I search for the biaxial strain in the (0001) plane that brings the in-plane stress of InGaZnO4 (R3m) to -4.86 GPa ± 0.40 GPa, calculating with r2SCAN in the unnamed plane-wave code. I can run calculations only at the following settings: -1.5, -0.75, +0.75 and +1.5 %.

My first run is at +0.75 %. It gives 2.13 GPa. The value so far is too high. Since more stretching needs more tensile stress, I moved to -0.75 %, which gives -2.21 GPa. From a straight line through the last two points, the target lies at roughly -1.67 %. I use -1.5 % and get -4.66 GPa. This meets the target within the tolerance, which ends the search after three runs.